On finding a specified substitution energy among antimony-doped crystals

Calculations with PBEsol in the unnamed code are used to find, among 11 antimony-doped crystals, one with a substitution energy of 1.05 eV within 0.09 eV. Each calculation treats a single candidate. From earlier calculations, the change in volume per atom of the candidates is as follows.

```
candidate    crystal structure                                                                defect  change in volume (%)
GaN                zinc blende                                            Sb-doped, cell of 32 atoms                  3.56
Ti5Si3                P6_3/mcm                                            Sb-doped, cell of 48 atoms                  1.21
AuSn4                     C2/c                                            Sb-doped, cell of 30 atoms                 -0.05
Ga2S3                       Cc                                            Sb-doped, cell of 40 atoms                  1.81
ThNi2Ge2                I4/mmm  Sb-doped, +0.75% biaxial strain in the (001) plane, cell of 25 atoms                  1.27
Sn4As3                    R-3m                                            Sb-doped, cell of 28 atoms                  1.37
MgZn6Te2Se5                R3m                                            Sb-doped, cell of 42 atoms                  1.06
MgPt5P                  P4/mmm                                            Sb-doped, cell of 28 atoms                  3.11
Mg2Si2AsP3                  C2                                            Sb-doped, cell of 64 atoms                  0.73
In2AsP                  Pmn2_1                                            Sb-doped, cell of 32 atoms                  1.60
Nb3Si                    Pm-3n                                            Sb-doped, cell of 32 atoms                  1.47
```

For antimony-doped crystals, previous calculations indicate that the substitution energy is mostly higher where the change in volume per atom is larger. The candidates are selected on this basis.

The search begins with Sb-doped Sn4As3. Its substitution energy is 0.24 eV. The result falls short of the target. The next candidate is therefore Sb-doped Ga2S3, whose change in volume per atom is larger at 1.81 %. Its result is 2.30 eV. Joining the two most recent results by a straight line indicates a change in volume per atom of about 1.54 %. Among those left, Sb-doped In2AsP (1.60 %) lies nearest and gives 0.44 eV. For the target of 1.05 eV, the required change in volume per atom lies between 1.60 % and 1.81 %, as follows from the results collected and the rule applied in the search. No untried candidate has a change in volume per atom within these bounds, so the search closes with no match. The closest result was that of Sb-doped In2AsP, 0.44 eV.